Among 11 crystals of space group P-3m1, we look for one with a mean nearest-neighbour distance of 2.2849 Å ± 0.0700 Å. Candidates are calculated one by one with r2SCAN+rVV10 in VASP 6.6.1.

The following table gives the mean atomic mass, already known, for each candidate.

| candidate | mean atomic mass (u) |
|---|---|
| CoH2O2 | 18.6 |
| Pb2Bi2Se5 | 136.4 |
| In2Ge2O5 | 50.5 |
| IrRu | 146.6 |
| Ga4GeTe7 | 103.7 |
| ReWTe4 | 146.7 |
| CdH2O2 | 29.3 |
| PtSb2 | 146.2 |
| Sb2S3 | 67.9 |
| CaH2O2 | 14.8 |
| In2Ge2Te5 | 112.5 |

Earlier results for crystals of space group P-3m1 show that those with a higher mean atomic mass mostly have a larger mean nearest-neighbour distance. This guides the choice.

For Sb2S3, the first candidate, the calculated mean nearest-neighbour distance is 2.7046 Å. The last result is above the target, so CdH2O2 follows, whose mean atomic mass of 29.3 u is lower. It yields 1.2375 Å. Drawing a straight line through the last two points gives a mean atomic mass of about 56.9 u for the target. In2Ge2O5, with 50.5 u, is the nearest remaining candidate and gives 2.2365 Å. This crystal is the match, and the search concludes.